The question is at which share of Nb replaced by Ta the lattice parameter c of NbP (I4_1md) reaches 11.2657 Å, within 0.0020 Å. I answered it with PBEsol calculations in GPAW. I can only run the calculations at 0, 25, 50, 75 and 100 %, so the answer has to come from one of those settings.

At 50 % the first calculation gives 11.2909 Å.

That is too high, and one run doesn't tell me which way to go, so I made a second run at 75 %. It gives 11.2976 Å.

Wrong direction. Going to 0 %, on the other side, gives 11.2656 Å.

That meets the target within the tolerance, after three runs.